A minimum direct gap of 2.30 eV, within 0.09 eV, is sought among 12 crystals that contain nitrogen, calculating the candidates one by one with PBEsol in VASP 6.6.1.

Earlier calculations give the mean nearest-neighbour distance of each candidate, as listed in the table below.

| candidate | mean nearest-neighbour distance (Å) |
|---|---|
| NaN3 (R-3m) | 1.5125 |
| YAl3InN5 (Imm2) | 2.0839 |
| Li3GaN2 (I4_1/amd) | 1.9051 |
| Y3In4N7 (C2/m) | 2.3446 |
| AlIn2BN4 (I-4) | 1.7829 |
| YInB2N4 (P2/m) | 1.5827 |
| Y3GaN4 (Cmmm) | 2.2959 |
| Ga2InBN4 (Pm) | 1.7783 |
| Al3As3N8 (Pm) | 1.8070 |
| GaInN2 (I-42d) | 2.0057 |
| HfMoN2O2 (C2/m) | 1.9144 |
| ZrSi5N8 (Pm) | 1.7532 |

Among crystals that contain nitrogen, a larger mean nearest-neighbour distance has mostly come with a smaller minimum direct gap in earlier results, which guides the selection.

1. Starting with Li3GaN2, the result is 1.73 eV.
2. This result is too low, so a crystal with a smaller mean nearest-neighbour distance is taken next: AlIn2BN4, with a mean nearest-neighbour distance of 1.7829 Å. It gives 1.48 eV.
3. For AlIn2BN4, the result departs from the target despite the rule of thumb. The mean nearest-neighbour distance is evidently not the only factor, and the search proceeds. Since the result is too low, YInB2N4 is taken next, with its smaller mean nearest-neighbour distance of 1.5827 Å. It gives 2.27 eV.

This is the crystal in question, and no further candidates need be examined.